# Looking through crystals that contain zinc for a given band gap

We have 11 crystals that contain zinc and want one whose band gap is 0.73 eV, give or take 0.08 eV. We calculate the band gap for one candidate after another with rev-vdW-DF2 in CP2K.

From earlier calculations we already have the formation energy of each candidate, and we put them in a table.

| candidate | structure | formation energy (eV/atom) |
|---|---|---|
| ZnCdHg2Te4 | Pmm2 | −0.2244 |
| Zn3HgTe2S2 | P3m1 | −0.5073 |
| ZnSiN2 | P-6m2 | 0.3258 |
| ZnAl2Se4 | I-4 | −0.8491 |
| Zn6WMoN8 | Pm | −0.3850 |
| ZnS | NiAs type | −0.6308 |
| Sr2ZnN2 | I4/mmm | −0.7433 |
| ZnSnN2 | R3m | 0.0862 |
| ZnCd4HgS6 | Pm | −0.6783 |
| ZnCdSe2 | P-4m2 | −0.6182 |
| Zn3Cd2SeS4 | R3m | −0.7757 |

Here the formation energy helps us. For crystals that contain zinc, earlier results show that a higher formation energy mostly means a smaller band gap, so we pick candidates accordingly.

We start with ZnS, and its band gap comes out at 0.29 eV. The result is below the target, so we go for a lower formation energy. With ZnAl2Se4, at −0.8491 eV/atom, we get 2.11 eV. If we draw a straight line through the last two points, the target sits near a formation energy of −0.6836 eV/atom. The closest remaining candidate is ZnCd4HgS6, at −0.6783 eV/atom, and it gives 0.62 eV. A straight line through the last two results aims at a formation energy near −0.6909 eV/atom. So we run Sr2ZnN2, whose formation energy of −0.7433 eV/atom is the closest left, and get 0.71 eV. This crystal meets 0.73 eV, and we need to look no further.